Among 15 crystals of three elements, one with an effective electron mass of 0.68 mₑ within 0.03 mₑ is sought. GLLB-SC calculations in GPAW, one candidate at a time. Crystal structures relaxed with r2SCAN before these calculations.

Each candidate's band gap is already known from earlier calculations:

| candidate | structure | band gap (eV) |
|---|---|---|
| YCuO2 | R-3m | 4.8 |
| Zn8Se3S5 | P3m1 | 2.6 |
| Ge2TeS | Cm | 0.7 |
| GaPO4 | I-4 | 8.5 |
| NaAsF6 | R-3 | 9.6 |
| SnSeS | Cc | 2.9 |
| Zn3SeS2 | P3m1 | 2.6 |
| ZnGa2Se4 | I-4 | 2.6 |
| B3SbAs2 | Imm2 | 1.2 |
| HgPb5S6 | P-6m2 | 0.6 |
| BaSnO3 | cubic perovskite | 2.9 |
| Na2Zn2O3 | P4_32_12 | 3.5 |
| Ca2OF2 | Cmmm | 6.7 |
| HfGe2N4 | spinel | 4.1 |
| BaPbO3 | Imma | 0.4 |

Among crystals of three elements, those with a larger band gap have mostly had a larger effective electron mass in earlier results, which guides the search. The first candidate, Zn3SeS2, gives 0.17 mₑ. Since the result falls short, the next pick has a larger band gap: Ca2OF2 at 6.7 eV, yielding 0.66 mₑ. Match found after two runs: this crystal meets 0.68 mₑ within tolerance.